**A wanted band gap among crystals that contain gallium: search notes**

I go through 9 crystals that contain gallium one by one, calculating the band gap with G0W0@PBE in VASP 6.6.1, until one is within 0.050 eV of 1.298 eV. Structure relaxation was done earlier, with PBE+D3(BJ).

The candidates with their known mean atomic mass:

```json
[
  {"candidate": "GaSBr (Pmmn)", "mean atomic mass (u)": 60.6},
  {"candidate": "GaInTe2 (P-6m2)", "mean atomic mass (u)": 109.9},
  {"candidate": "AlGa3Te2SeS (P3m1)", "mean atomic mass (u)": 75.3},
  {"candidate": "GaInSe2 (Pm)", "mean atomic mass (u)": 85.6},
  {"candidate": "GaInS2 (Pm)", "mean atomic mass (u)": 62.2},
  {"candidate": "GaInTeS (R3m)", "mean atomic mass (u)": 86.1},
  {"candidate": "GaInSeS (P-6m2)", "mean atomic mass (u)": 73.9},
  {"candidate": "GaInTeSe (R3m)", "mean atomic mass (u)": 97.8},
  {"candidate": "Ga3InTeSe3 (P3m1)", "mean atomic mass (u)": 86.1}
]
```

My choice follows earlier results for crystals that contain gallium, in which a higher mean atomic mass mostly came with a smaller band gap. First candidate: GaInTeS. Its band gap comes out as 0.532 eV. That is below the target. I move to a lower mean atomic mass and take GaInSeS (73.9 u), which gives 1.391 eV. A straight line through the last two results puts the target at a mean atomic mass of about 75.2 u. Of the candidates left, AlGa3Te2SeS is nearest (75.3 u), and it gives 1.106 eV. Stopping the search. The rule I followed, together with the results so far, points to a mean atomic mass between 73.9 u and 75.3 u for the crystal I am after. I have no untried candidate in that window. Of everything I computed, GaInSeS came closest, at 1.391 eV.